To find which of 15 crystals that contain copper came to an electron mean free path at 300 K of 7 nm, within 1 nm, candidates were calculated singly in the unnamed plane-wave code with r2SCAN.

Earlier calculations had given the Fermi velocity for each candidate, listed in the table below.

<table>
<tr><th>candidate</th><th>structure</th><th>mean Fermi velocity (×10⁵ m/s)</th></tr>
<tr><td>Cu2SnSb</td><td>P-6m2</td><td>8.74</td></tr>
<tr><td>NiCu3</td><td>I4/mmm</td><td>5.73</td></tr>
<tr><td>InCuAg</td><td>half-Heusler</td><td>12.08</td></tr>
<tr><td>Cu2Pd</td><td>I4/mmm</td><td>9.14</td></tr>
<tr><td>AlCu2Ag</td><td>P4mm</td><td>11.36</td></tr>
<tr><td>Cu3Sn</td><td>I4/mmm</td><td>10.34</td></tr>
<tr><td>TiAlCuRh</td><td>F-43m</td><td>3.08</td></tr>
<tr><td>Cu3Ag</td><td>I4/mmm</td><td>11.52</td></tr>
<tr><td>Nb3Cu</td><td>Cmmm</td><td>4.36</td></tr>
<tr><td>Cu3Si</td><td>I4/mmm</td><td>9.47</td></tr>
<tr><td>AlNi2Cu</td><td>P4/mmm</td><td>4.72</td></tr>
<tr><td>AlCuWMo</td><td>F-43m</td><td>5.61</td></tr>
<tr><td>CuPtMo2</td><td>Pmm2</td><td>4.09</td></tr>
<tr><td>Al2Cu</td><td>antifluorite</td><td>11.77</td></tr>
<tr><td>Al2NiCu</td><td>Heusler</td><td>10.56</td></tr>
</table>

For crystals that contain copper, earlier results indicated that the electron mean free path at 300 K was mostly longer where the Fermi velocity was higher. This rule guided the search.

The search began with Cu3Ag, which gave 35 nm. Too high. The search moved to a lower Fermi velocity and chose AlNi2Cu, at 4.72 ×10⁵ m/s, which gave 21 nm. Since the value exceeded the target, the next candidate was TiAlCuRh, with a lower Fermi velocity of 3.08 ×10⁵ m/s. Its result was 3 nm. From the last two results, a straight line gave a Fermi velocity of about 3.44 ×10⁵ m/s for the target. CuPtMo2, at 4.09 ×10⁵ m/s, was the nearest remaining crystal and gave 6 nm. As this crystal met the target of 7 nm, it was taken as the result of the search.